This section looks for one among 13 crystals that contain zinc with a mean nearest-neighbour distance of 2.00 Å, within 0.04 Å. Candidates are calculated one at a time with PBE in VASP 6.6.1.

The following table gives the mean atomic mass of every candidate. This property is known in advance.

```
candidate	structure	mean atomic mass (u)
Zn2CuO3	P6_3mc	40.38
MgZnPb6Te8	P2/m	147.11
ZnTlAg6	P4/mmm	114.62
ZnGeAsP	R3m	60.98
Zn4Cr3Cu	Im-3m	60.13
ZnGeO3	R32	37.20
ZnSn2SeS2	P3m1	74.32
HfZnP2	R3m	76.45
BaZnO2	P3_121	58.68
MgZnHg2Te2Se2	Pmm2	113.00
Y2Zn17	R-3m	67.86
Zn5TeC2	P-62m	59.82
MnZn5Te6	P3m1	95.62
```

Among crystals that contain zinc, the mean atomic mass and the mean nearest-neighbour distance mostly rise together. So a higher mean atomic mass points to a larger mean nearest-neighbour distance. This guides the next choice.

1. The search begins with ZnSn2SeS2, which gives 2.56 Å.
2. The result is too high. The next candidate is ZnGeO3, with a lower mean atomic mass of 37.20 u. It gives 1.95 Å.
3. A straight line through the last two results puts the target at a mean atomic mass of about 40.24 u. Of the candidates left, Zn2CuO3 comes nearest, at 40.38 u. It gives 1.98 Å.

This crystal is the one sought. The search took three runs.